At what biaxial strain in the (0001) plane does the band gap of ZnCd3Se4 (P3m1) reach 2.02 eV, to within 0.01 eV? This question is addressed here by calculations with TASK in GPAW. Prior to these calculations, all structures were relaxed with PBEsol. The set of settings at which calculations were possible is limited to -2.25, -1.5, -0.75 and 0 %.

The first calculation, at 0 %, gives 2.11 eV. A value that is too high at an extreme setting leaves only one direction open. Accordingly, -1.5 % was examined next, and it gave 2.06 eV. On a linear estimate from the last two points, the target should be reached at roughly -2.70 %. At -2.25 %, the nearest setting available, the calculation gives 2.01 eV. The target is thus reached within the tolerance, and the search ends here.

The runs described above are collected in the following table, in the order in which they were carried out.

| strain (%) | band gap (eV) |
|---|---|
| 0 | 2.11 |
| -1.5 | 2.06 |
| -2.25 | 2.01 |